### Search over biaxial strain in the (001) plane for a wanted density of Al2PtIr (P4/mmm)

Runs with PBE in GPAW 26.7.0 were made to find the biaxial strain in the (001) plane at which Al2PtIr (P4/mmm) had a density of 12.64 g/cm³, within 0.01 g/cm³. Only the settings 0, +1, +2 and +3 % were available for the runs.

Starting at 0 %, the calculated value was 12.79 g/cm³. The run left the value too high. As stretching a crystal usually lowers its density, the setting was moved to +1 %, and the result was 12.72 g/cm³. From the last two runs, a linear estimate placed the target near +2.1 %. The nearest available setting, +2 %, gave 12.67 g/cm³. A linear estimate from the last two runs put the target at about +2.6 %, so the next run was made at the nearest available setting, +3 %. It gave 12.64 g/cm³. With the result within the tolerance around the target of 12.64 g/cm³, the search was complete after four runs.